We searched 15 crystals that contain aluminium for one with a formation energy of −0.47 eV/atom, to within 0.03 eV/atom. Candidates were calculated one after the other with r2SCAN+D3(BJ) in GPAW.

Below, the candidates are listed together with their mean nearest-neighbour distance from earlier calculations.

```
candidate   structure  mean nearest-neighbour distance (Å)
Al2TeSe        P6_3mc                                2.546
NbAlTe2Se2      P-6m2                                2.683
AlGaSeS          P3m1                                2.388
Al3SbAs2        I-4m2                                2.499
LiAlCd2Se4      I-42m                                2.473
Al3BAs4         P-43m                                2.261
Al3Ga5Se8        P3m1                                2.450
Al2InAs2P       I-4m2                                2.449
AlGa3P4          P3m1                                2.361
AlHO2          Cmc2_1                                1.438
AlSb         wurtzite                                2.657
AlAs        rock salt                                2.619
Al3As2P          P3m1                                2.405
Al2TeSe          P3m1                                2.546
AlBN2            Pmm2                                1.543
```

Among crystals that contain aluminium, a larger mean nearest-neighbour distance mostly goes with a higher formation energy, according to earlier results. This guides which candidate to try next. A first calculation for AlHO2 gives −2.49 eV/atom. Since the result is too low, we moved to a larger mean nearest-neighbour distance and calculated NbAlTe2Se2 (2.683 Å), obtaining −0.48 eV/atom. This crystal is the one we were looking for, and the search ends here.